Finding the pressure that gives ZrHfO4 (R-3m) a chosen density

The target is a density of 8.85 g/cm³ for ZrHfO4 (R-3m), within 0.01 g/cm³, and the variable to adjust is the pressure. Each run was a calculation with PBEsol in Quantum ESPRESSO 7.5. For this part of the report, the only settings that could be modelled were 0, 2, 4, 6 and 8 GPa.

A first run was made at 2 GPa, and the result is 8.66 g/cm³. It is known that pressure raises the density. As the result up to this point was too low, this pointed towards 4 GPa, which gave 8.73 g/cm³. A straight line through the last two runs reaches the target at about 7.4 GPa. The nearest available setting is 8 GPa, which gives 8.85 g/cm³. This lies close enough to the target of 8.85 g/cm³, and the search was therefore stopped after three runs.